**Matching a given minimum direct gap among crystals of three elements**

Which of 14 crystals of three elements has a minimum direct gap of 2.16 eV, within 0.20 eV? To answer this, the minimum direct gap is computed for each candidate in turn, with PBEsol0 in VASP 6.6.1. Before these calculations, the structures had been relaxed with PBE.

Known values of the mean atomic mass for all candidates are given in the table.

| candidate | structure | mean atomic mass (u) |
|---|---|---|
| MgHgSe2 | P3m1 | 95.71 |
| Al7BN8 | Pm | 19.48 |
| GaInAs2 | R3m | 83.60 |
| In2CdTe4 | I-4 | 121.78 |
| Rb4SnO4 | P-1 | 58.29 |
| LaAsS3 | P2_1/m | 62.00 |
| Ta3NbO10 | Amm2 | 56.84 |
| Ga2CdTe4 | I-4 | 108.89 |
| ScGaO3 | Pnma | 32.54 |
| Hf2GeN4 | Pm | 69.38 |
| CsPbBr3 | cubic perovskite | 115.96 |
| SrZrO3 | Imma | 45.37 |
| La2I3Br3 | P-6 | 112.28 |
| MgHgO2 | P3m1 | 64.22 |

Previous results for crystals of three elements show mean atomic mass and minimum direct gap varying in opposite directions in most cases, those with a higher mean atomic mass having a smaller minimum direct gap. This was used to direct the search. Starting with SrZrO3, the calculated value is 5.93 eV. Since the result is too high, La2I3Br3 is chosen next for its higher mean atomic mass of 112.28 u. Its calculated value is 4.41 eV. The value exceeds the target. The next candidate therefore has a higher mean atomic mass: In2CdTe4, at 121.78 u, which gives 2.03 eV. In2CdTe4 meets the target with 2.03 eV, after three runs.